### Search for a prescribed bulk modulus among crystals of space group C2 that contain oxygen

Which of 13 crystals of space group C2 that contain oxygen has a bulk modulus of 28 GPa, within 5 GPa? We calculate the bulk modulus one candidate at a time with SevenNet-l3i5 in SevenNet.

The formation energy of each candidate is known from earlier calculations, as listed below.

```
candidate       formation energy (eV/atom)
LuScSi2O7                            −3.22
Si3SnO8                              −2.41
LaYNb2O8                             −3.09
TiC2O6                               −1.60
Sc2TaNbO8                            −3.05
LaScNb2O8                            −2.99
LiAl4Cu3O8                           −2.11
La2TaNbO8                            −3.18
Mg2Se3C2O3                           −0.94
CaZn2O3                              −1.87
YScTi2O7                             −3.31
Na2TaNbO6                            −2.50
Hf3Si2Ge2SnO16                       −2.58
```

Guided by earlier results, in which crystals of space group C2 that contain oxygen with a higher formation energy mostly show a lower bulk modulus, the search proceeds accordingly.

We start with LaYNb2O8, whose bulk modulus comes out as 110 GPa. Too high. A higher formation energy is needed, so LiAl4Cu3O8 (formation energy −2.11 eV/atom) is calculated, giving 89 GPa. The result exceeds the target. Next is Mg2Se3C2O3, with a higher formation energy of −0.94 eV/atom, which yields 26 GPa. This crystal fulfils the requirement, and the search is complete after three runs.